**Selection of a crystal by effective hole mass from crystals of four elements**

The aim is to find which of 11 crystals of four elements has an effective hole mass of 0.84 mₑ, within 0.07 mₑ. The effective hole mass is calculated with PBEsol in CP2K, one candidate at a time. Before the calculations, each structure was relaxed with r2SCAN.

The band gap of each candidate is known from earlier calculations:

| candidate | band gap (eV) |
|---|---|
| LaAl2BiO6 (R32) | 2.504 |
| SrCaZr2O6 (I-42m) | 3.729 |
| SiGeSn2O8 (Cmmm) | 1.315 |
| ZnCd6Te6Se (Cm) | 0.474 |
| CsLuBr2Cl2 (R3m) | 4.154 |
| HfTiPb2O6 (Amm2) | 2.652 |
| CaBiAsO6 (P312) | 1.839 |
| Y2TaNbO8 (C2) | 3.661 |
| BaSrTe4O12 (Amm2) | 1.882 |
| LaTiNO2 (I2_12_12_1) | 1.229 |
| Sr2Ca2As2O (Cmm2) | 1.100 |

In crystals of four elements, earlier results link a larger band gap mostly to a larger effective hole mass. This trend guides which candidate comes next.

The effective hole mass of LaAl2BiO6, the first candidate, comes out as 1.74 mₑ. This is too high, so a crystal with a smaller band gap is next: SiGeSn2O8, at 1.315 eV. It gives 1.45 mₑ. Since the value exceeds the target, ZnCd6Te6Se follows, with a smaller band gap (0.474 eV) and a result of 0.12 mₑ. A linear estimate from the last two results gives a band gap of about 0.929 eV. The closest remaining candidate, Sr2Ca2As2O at 1.100 eV, yields 0.32 mₑ. The result is too low. Next is LaTiNO2, whose band gap is larger (1.229 eV), giving 0.86 mₑ. The result meets the target of 0.84 mₑ within tolerance, and the search ends with this crystal after five runs.